Using rev-vdW-DF2 in VASP, I searched for the pressure at which W2Te2SeS (P3m1) has a band gap of 0.576 eV, to within 0.005 eV. The available runs cover 0, 0.5, 1 and 2 GPa and nothing in between.

The first run, at 2 GPa, gives 0.520 eV. My first run used a setting at one end of the available range, and the value came out too low. That left only the settings on one side. I ran 1 GPa next, and it gave 0.574 eV. This result meets the target within the tolerance, and two runs were enough.